Which of the 9 crystals of three elements has an effective hole mass of 1.12 mₑ, give or take 0.03 mₑ? I checked one candidate at a time with vdW-DF-C09 calculations in SIESTA 5.4.2.

For each candidate, the band gap is known from previous calculations:

```
candidate         band gap (eV)
Cs2BrF (P4/mbm)            4.37
ScAgBr4 (P2/m)             1.29
ScGaO3 (R3c)               3.66
Al2TeSe (P6_3mc)           0.86
GaIn4P5 (I-4)              0.72
GaBP2 (P3m1)               0.32
Ag2PbS2 (P-3m1)            0.30
LiBiSe2 (R-3m)             0.97
YAl3P4 (Cm)                1.50
```

For crystals of three elements, previous results suggest that the band gap and the effective hole mass mostly rise together. Candidates with a larger band gap should therefore have a larger effective hole mass, and I chose on that basis. Starting with ScAgBr4, I got an effective hole mass of 0.94 mₑ. To bring the value up, I chose YAl3P4, with a larger band gap of 1.50 eV, and it gave 1.10 mₑ. This one fits, and the search ended after two runs.